The question was at which biaxial strain in the (001) plane the maximum atomic spin moment of TiCoF6 (Fm-3m) reaches 2.598 μB, within 0.006 μB. I answered it with HSE06 calculations in the unnamed plane-wave code. Before these calculations, I relaxed the structures with r2SCAN. For the setting itself, the options are limited to -4.5, -3, -1.5 and 0 %.

I started at 0 %, which gave 2.698 μB.

After the first result came back too high at an end of the range, the search could only go one way. −3 % was next in line and returned 2.596 μB.

That was close enough, so the search ended after two runs.